Aim: find the thickness of a film with (110) faces at which LiH (rock salt) has an ionisation energy of 4.75 eV, within 0.02 eV. Method: HSE03, run in VASP 6.6.1. Relaxation of the structures was done first, with PBEsol. No setting other than 4.2, 7, 9.8 and 12.6 Å can be run.

The search begins at 4.2 Å, which gives 4.47 eV. Since the first run sat at the edge of the available settings and its value was too low, the remaining settings all lie on one side. Of these, 9.8 Å is tried next and gives 4.76 eV. That meets the target: at 9.8 Å the value is 4.76 eV, against 4.75 eV, after two runs.